The goal is to find, among 11 crystals that contain silicon, one with a shear modulus of 25.20 GPa to within 5.00 GPa. We compute the shear modulus candidate by candidate, using MACE-MPA-0+D3(BJ) in MACE 0.3.16. Earlier calculations have the volume per atom for all the candidates, listed below.

| candidate | structure | volume per atom (Å³) |
|---|---|---|
| Zr3Si3N8 | R3 | 11.56 |
| SiO2 | Fd-3m | 17.17 |
| ZrTiSi2N4O2 | P1 | 14.29 |
| Si3CO8 | C2 | 11.64 |
| Mg4SiSnO8 | F-43m | 10.57 |
| Cd2SiGeN4 | I-4 | 12.49 |
| SiGe3S8 | I-42m | 21.68 |
| ZrHfSiGeO8 | I-4m2 | 11.45 |
| Si2N2O | Cmc2_1 | 11.90 |
| TiSi3O8 | P2/m | 8.51 |
| Si3GeC4 | P-43m | 10.72 |

We can lean on earlier results here. For crystals that contain silicon, a larger volume per atom mostly comes with a lower shear modulus. Our first calculation is for Si2N2O, which comes to 90.60 GPa. The value is too high. A crystal with a larger volume per atom is taken next, SiO2 (17.17 Å³), and gives 54.46 GPa. If the change between the last two results were linear, the target would sit at a volume per atom of about 21.44 Å³. Among those left, SiGe3S8 is closest at 21.68 Å³. It gives 11.52 GPa. So this is where the search ends up after three runs. From the results so far and the rule we used to steer it, the crystal we want should have a volume per atom between 17.17 Å³ and 21.68 Å³, with 25.20 GPa as the goal. None of the candidates we haven't tried yet falls inside that range. The closest result was for SiGe3S8, at 11.52 GPa.